The target is a mean nearest-neighbour distance of 2.3261 Å for NiPdSi2 (Pmn2_1), with a tolerance of 0.0006 Å. We vary the biaxial strain in the (100) plane and calculate each setting with PET-MAD-S 1.6 in UPET. Keep in mind that calculations can be run only at -3, -2, -1 and 0 %, so the answer has to be one of these settings.

We start at -2 % and obtain 2.3292 Å. The result so far is too high, and stretching a crystal usually moves its atoms apart. On that basis the search continues with -3 %, which returns 2.3262 Å. This is within the tolerance, so the search ends here.